Which biaxial strain in the (001) plane gives Sr2HfTiO6 (P4/mmm) a mean nearest-neighbour distance of 2.1450 Å? A result within 0.0020 Å counts as a hit. Runs are made with PET-OMAD-S in UPET. The calculations can be done only at -2, -1, 0, +1 and +2 %.

We begin with 0 %. This gives 2.1349 Å. So far the result is too low. Since stretching a crystal usually moves its atoms apart, we move to +2 %. The result is 2.1555 Å. By a straight line through the last two points, the target lies at about +1.0 %. We run at +1 %, the nearest setting. This gives 2.1462 Å. The tolerance is met. The search took three runs in total.

The table below lists all runs described above, in the order in which they were made.

```
strain (%)  mean nearest-neighbour distance (Å)
0                                        2.1349
2                                        2.1555
1                                        2.1462
```